Which of 15 crystals of space group R3 has a band gap of 2.8 eV, within 0.2 eV? We answer this by calculating the band gap of one candidate after another with PBEsol in SIESTA 5.4.2. Earlier calculations give the formation energy for every candidate, as listed in the following table.

```
candidate,formation energy (eV/atom)
MgHf2ZnO6,-3.042
Mg2SiSnO6,-2.472
Pt4As7N,-0.244
SnAsPS6,-0.263
Y3AlO6,-3.519
Zr3Nb3SnSb,-0.299
InSnPS6,-0.416
ScAl2BiO6,-2.746
Y2AlN3,-1.654
Sc2AlFeO6,-3.027
GaCuSiSnO6,-1.737
Pt3Te3SeS2,-0.319
LaRu2SbO6,-1.662
Co4Si3Ge,-0.598
MgTi2NiO6,-2.696
```

Earlier results for crystals of space group R3 link a higher formation energy to a smaller band gap in most cases, and the candidates are chosen accordingly.

For Co4Si3Ge, the first candidate, the band gap comes out as 0.0 eV. This is below the target, so a crystal with a lower formation energy is next: MgTi2NiO6, with −2.696 eV/atom. It gives 1.2 eV. The value is too low. We therefore turn to Y3AlO6, whose formation energy is lower at −3.519 eV/atom, and obtain 4.6 eV. The linear estimate from the last two results places the target near a formation energy of −3.083 eV/atom. The closest remaining candidate is MgHf2ZnO6, at −3.042 eV/atom, which yields 4.5 eV. The value is too high. We therefore turn to ScAl2BiO6, whose formation energy is higher at −2.746 eV/atom, and obtain 2.8 eV. This crystal is therefore the one sought, found after five runs.